## Al2InN3 (P3m1): finding the biaxial strain in the (0001) plane for a given density

Problem: at which biaxial strain in the (0001) plane does the density of Al2InN3 (P3m1) reach 5.060 g/cm³, to within 0.020 g/cm³? This is answered by calculations with PBEsol in ABINIT. Only -3, -1.5, 0, +1.5 and +3 % may be used as settings for the runs.

At +3 % the result is 4.609 g/cm³. The current result is too low. Given that stretching a crystal usually lowers its density, +1.5 % is the sensible next choice, and it yields 4.713 g/cm³. A straight line through the two latest results meets the target near -3.5 %, so the next run is at -3 %: 5.053 g/cm³. The result agrees with the target of 5.060 g/cm³ within the tolerance, so no further runs are needed.